The mean nearest-neighbour distance of HgPbSe2 (P-4m2) depends on the share of Se replaced by Te, and r2SCAN runs in the unnamed code are used to find where it reaches 2.78 Å, within 0.01 Å. The workflow accepts 0, 25, 50, 75 and 100 % as settings and no others.

A first calculation at 50 % gives 2.81 Å. Too high, but a single run cannot show which way to move. The second run, at 75 %, yields 2.83 Å.

The last step went the wrong way. The next run is at 25 %, on the other side, and gives 2.78 Å. That lies within the tolerance, which ends the search.